Which of 13 films that contain oxygen has an ionisation energy of 6.908 eV, within 0.100 eV? The ionisation energy is calculated for one candidate at a time with HSE06 in VASP. Structure relaxation had been done beforehand with PBE.

The band gap of every candidate is known from earlier calculations and listed below.

| candidate | crystal structure | film | band gap (eV) |
|---|---|---|---|
| HfSiO4(110) | F-43m | 8.8 Å | 1.78 |
| MgO(0001) | P6_3/mmc | 12.7 Å | 4.81 |
| ZnO(110) | rock salt | 10.7 Å | 1.34 |
| SiGeN2O(010) | Cm | 6.0 Å | 3.18 |
| Ba2TiO4(001) | I4/mmm | 20.2 Å | 3.16 |
| Y2O3(0001) | R-3c | 7.6 Å | 3.76 |
| TiSiO4(010) | Cmmm | 15.9 Å | 2.41 |
| ScGaO3(100) | C2/m | 12.7 Å | 5.14 |
| ZrHfO4(100) | I-4m2 | 4.0 Å | 6.13 |
| ZrSiN2O(010) | Cc | 11.5 Å | 3.77 |
| YTaO4(100) | I-4m2 | 4.0 Å | 5.89 |
| Ag2O(111) | Pn-3m | 8.3 Å | 1.48 |
| AlHO2(110) | Pnma | 6.9 Å | 4.79 |

Among films that contain oxygen, a larger band gap has mostly gone with a higher ionisation energy in earlier results, and the search uses this. The first candidate is Y2O3(0001), with an ionisation energy of 4.948 eV. The result lies below the target. A crystal with a larger band gap comes next, ZrHfO4(100) (6.13 eV), and gives 8.435 eV. A straight line through the last two results puts the target at a band gap of about 5.09 eV. Of the remaining candidates, ScGaO3(100) comes nearest (5.14 eV) and gives 7.617 eV. The last two results, joined by a straight line, point to a band gap of roughly 4.28 eV. Among those left, AlHO2(110) is closest at 4.79 eV, and its result is 7.157 eV. The last result is above the target, so ZrSiN2O(010) follows, whose band gap of 3.77 eV is smaller. It yields 6.855 eV. The result meets the target, so this crystal ends the search.